**Finding the biaxial strain in the (001) plane that gives TiPtGe (half-Heusler) a desired density**

Suppose we need the density of TiPtGe (half-Heusler) to be 9.66 g/cm³, within 0.01 g/cm³. Calculations with PBE in CP2K 2026.2 tell us which biaxial strain in the (001) plane achieves this. Calculations are available only at the following settings: -0.8, 0, +0.8 and +1.6 %.

At 0 %, the first run gives 9.72 g/cm³.

With the result too high, we can rely on a simple physical fact: stretching a crystal usually lowers its density. The setting that this suggests next is +1.6 %, and it gives 9.59 g/cm³.

A linear estimate from the last two points puts the target near +0.74 %, so we run at +0.8 %, the closest setting, and obtain 9.66 g/cm³.

Since this agrees with 9.66 g/cm³ within the tolerance, the search is complete after three runs.